For Sc2Ge2Te3S2 (Cm), a band gap of 0.610 eV is wanted, with a tolerance of 0.020 eV. The pressure is changed from run to run, and the band gap is calculated each time with r2SCAN in VASP 6.6.1. Runs are restricted to a fixed set of settings, namely 0, 1.5, 3 and 6 GPa.

The first run is made at 0 GPa, and a value of 0.891 eV is obtained. The search was started at an extreme setting, and the result came out too high. Only one direction is left open. With 1.5 GPa, the next run yields 0.731 eV.

The next setting is found with a straight line through the last two runs, which meets the target at about 2.6 GPa. At 3 GPa, the nearest setting available, a value of 0.614 eV is obtained. The result is close enough to the target, 0.610 eV, and no further runs are needed. In total, three runs were made.